At which biaxial strain in the (001) plane does the in-plane stress of GaAlN2 (P4/mmm) come to -1.8 GPa, within 0.4 GPa? We answered this with SevenNet-0 calculations in SevenNet. Only -1.6, -0.8, +0.8 and +1.6 % are available as settings for the runs.

We started at +0.8 %. This gives 2.0 GPa. The current result is too high. Because more stretching needs more tensile stress, the search moved to -1.6 %, which gave -3.7 GPa.

The linear estimate is -0.80 %. The nearest setting we can use is -0.8 %. It gives -1.9 GPa. This lies within the tolerance, which ends the search after three runs.